### Sc3In2N5 (R-3m): the strain along [0001] under uniaxial stress required for a given volume per atom

The question was at which strain along [0001] under uniaxial stress the volume per atom of Sc3In2N5 (R-3m) reaches 11.816 Å³, within 0.010 Å³. It was answered by calculations with PBEsol in VASP. No runs can be made at settings other than -2, -1, 0, +1 and +2 %.

A first run was made at 0 % and gave 11.739 Å³.

It is known that stretching a crystal usually gives it more volume. With the current value too low, the search was therefore moved to +1 %, where 11.811 Å³ was found. The target of 11.816 Å³ is met within the tolerance, so no further runs were needed.